The aim here is to find, among 13 crystals of space group I4/m that contain oxygen, one with a maximum zone-centre phonon frequency without LO shift of 854 cm⁻¹ to within 7 cm⁻¹. Each candidate is calculated in turn using PBEsol in VASP. The volume per atom of every candidate is already known from earlier calculations. The table below collects these values.

```
candidate  volume per atom (Å³)
Na4IrO4                    13.1
Sr2ScVO6                   12.1
La2ScAlO6                  11.9
Ca2TaGaO6                  11.5
Sr2SnPbO6                  14.0
Sr2CaMoO6                  13.6
Mg2ZrSnO6                  12.1
Sr2TaAlO6                  11.8
Sr2ZnWO6                   12.4
Ba2HfPbO6                  14.8
Mg2ZrTiO6                  11.3
Sr2MgMoO6                  12.2
HfTiPb2O6                  12.8
```

The choice is guided by earlier results for crystals of space group I4/m that contain oxygen: those whose volume per atom is larger mostly have a maximum zone-centre phonon frequency without LO shift that is lower.

We begin with Sr2MgMoO6, whose maximum zone-centre phonon frequency without LO shift comes out as 807 cm⁻¹.

With the result below the target, we try Ca2TaGaO6, whose volume per atom of 11.5 Å³ is smaller. Its result is 848 cm⁻¹.

This crystal fits the target of 854 cm⁻¹, which ends the search.